Let us find the thickness of a film with (001) faces at which BaF2 (Pnma) reaches an ionisation energy of 8.08 eV, to within 0.01 eV. We try settings one at a time, calculating each with the unnamed code at the HSE03 level. The atomic positions and cell shapes were taken from a relaxation with PBE. Only the settings 4, 8, 12 and 16 Å are open to us, so we work with these.

At 4 Å, the first calculation gives 8.96 eV. We began at one end of the range and got a value above the target. The search can only continue in one direction now. Trying 12 Å gives 8.08 eV. This meets the target of 8.08 eV within the tolerance, which took two runs in all.